Question: which pressure brings the band gap of SiC (wurtzite) to 2.196 eV, within 0.006 eV? Method: PBE in Quantum ESPRESSO. Calculations can be run at 0, 5, 10 and 15 GPa and at no other settings.

The first calculation is done at 0 GPa. It gives 2.310 eV. The search began at the end of the range. That first value was too high. So the remaining settings all lie on one side. Next comes 5 GPa, which gives 2.271 eV. The last two points, joined by a straight line, meet the target at about 14.6 GPa. The closest setting on offer is 15 GPa. There the value is 2.199 eV. That is within the allowed distance from 2.196 eV. The search is complete.